# How the biaxial strain in the (0001) plane can be chosen to give GaInSbN (P3m1) a set mean nearest-neighbour distance

Using PBEsol in VASP, we search for the biaxial strain in the (0001) plane at which the mean nearest-neighbour distance of GaInSbN (P3m1) equals 2.197 Å to within 0.001 Å. The calculations, however, can be carried out only at 0, +1, +2 and +3 %, so any answer has to come from among these settings.

We begin at 0 %, where the calculation yields 2.183 Å.

So far the result is too low. Physics tells us that stretching a crystal usually moves its atoms apart, and following that hint we move to +1 %, where the value comes out at 2.190 Å.

If we draw a straight line through the last two results, it meets the target at roughly +2.0 %. We therefore run at +2 %, the closest setting available, and obtain 2.197 Å.

Since this is within the tolerance of the target, the search ends at this point.